Strain along [001] under uniaxial stress needed for a given transverse strain in Be4CdTe5 (I-4m2)

At which strain along [001] under uniaxial stress does the transverse strain of Be4CdTe5 (I-4m2) reach 0.290 %, within 0.050 %? Calculations with GFN1-xTB in tblite answer this. Runs are possible only at -1.6, -0.8, +0.8 and +1.6 %.

At -1.6 %, the first run yields 0.525 %. The current value is too high. The next setting follows from physics, because a crystal that is stretched in one direction usually shrinks across it. We choose -0.8 %. It yields 0.260 %. This is within the tolerance of the target, 0.290 %. The search ends here, after two runs. By interpolation, the value would be exactly 0.290 % at about -0.891 %.